We look for the share of S replaced by P that brings the distance to the site's neighbours of InS (sheet) to 2.4975 Å (tolerance 0.0010 Å), calculating with r2SCAN in VASP 6.6.1. Runs are restricted to 0, 5.56, 12.5 and 25 %, and no other settings can be requested.

The search begins at 12.5 %, with a result of 2.5004 Å.

That is too high, and one run does not show which way to go, so a second run is made at 5.56 %. It gives 2.5048 Å.

The result moved away from the target, and the next run goes the other way, to 25 %. It gives 2.4977 Å.

This is within the tolerance, so the search ends.